## A target ionisation energy among films with (11-20) faces

We searched 12 films with (11-20) faces for one with an ionisation energy of 6.20 eV, within 0.10 eV, computing the ionisation energy of each candidate in turn with r2SCAN in VASP 6.6.1. Earlier calculations give the band gap of each candidate, listed below.

```json
[
  {"candidate": "CaCuSb(11-20)", "crystal structure": "P6_3/mmc", "film": "6.6 Å", "band gap (eV)": 0.7},
  {"candidate": "Li2S(11-20)", "crystal structure": "P6_3/mmc", "film": "3.9 Å", "band gap (eV)": 3.5},
  {"candidate": "Al2SbAs(11-20)", "crystal structure": "P3m1", "film": "10.4 Å", "band gap (eV)": 1.4},
  {"candidate": "BaAgAs(11-20)", "crystal structure": "P6_3/mmc", "film": "11.4 Å", "band gap (eV)": 0.3},
  {"candidate": "CdSe(11-20)", "crystal structure": "wurtzite", "film": "6.4 Å", "band gap (eV)": 2.2},
  {"candidate": "ZnCdO2(11-20)", "crystal structure": "P3m1", "film": "10.1 Å", "band gap (eV)": 1.0},
  {"candidate": "Cs4CdAsP(11-20)", "crystal structure": "R3m", "film": "6.2 Å", "band gap (eV)": 0.7},
  {"candidate": "MgTe(11-20)", "crystal structure": "wurtzite", "film": "9.1 Å", "band gap (eV)": 3.3},
  {"candidate": "BaCd2P2(11-20)", "crystal structure": "P-3m1", "film": "8.9 Å", "band gap (eV)": 1.1},
  {"candidate": "GaBP2(11-20)", "crystal structure": "R3m", "film": "3.5 Å", "band gap (eV)": 1.8},
  {"candidate": "MgZnSeS(11-20)", "crystal structure": "P3m1", "film": "10.0 Å", "band gap (eV)": 3.1},
  {"candidate": "Si2Ge2SnC(11-20)", "crystal structure": "P3m1", "film": "7.6 Å", "band gap (eV)": 0.2}
]
```

For films with (11-20) faces, earlier results show a higher ionisation energy mostly where the band gap is larger, so this trend guides the search. For ZnCdO2(11-20), the first candidate, the ionisation energy is 5.79 eV. Too low, so a larger band gap was needed next. Al2SbAs(11-20), with a band gap of 1.4 eV, yields 5.24 eV. Against the rule of thumb, Al2SbAs(11-20) took the value further from the target, which shows that the band gap alone does not decide the outcome. The search went on. Since the result is too low, we chose CdSe(11-20), whose band gap is larger at 2.2 eV, and obtained 6.09 eV. This is too low, so we turned to a crystal with a larger band gap: MgZnSeS(11-20), whose band gap is 3.1 eV, gives 6.26 eV. That is close enough to the target, 6.20 eV, and the search ends with this crystal after four runs.